Which thickness of a film with (11-20) faces gives TaC (WC type) a mean nearest-neighbour distance of 2.11 Å, to within 0.01 Å? Runs with PET-OMat-S in UPET settle the question. For this task, you pick your runs from 6, 7.6, 9.1 and 10.6 Å and from nothing else.

A first calculation at 9.1 Å gives 2.16 Å. This lies too high. To learn which way the value moves, a second run at 10.6 Å follows, giving 2.18 Å. The value moved away from the target. You switch to 7.6 Å on the other side and get 2.14 Å. The direction is right and the step too small. A run at 6 Å, further on, gives 2.11 Å. That meets the target within the tolerance. The search ends here, after four runs.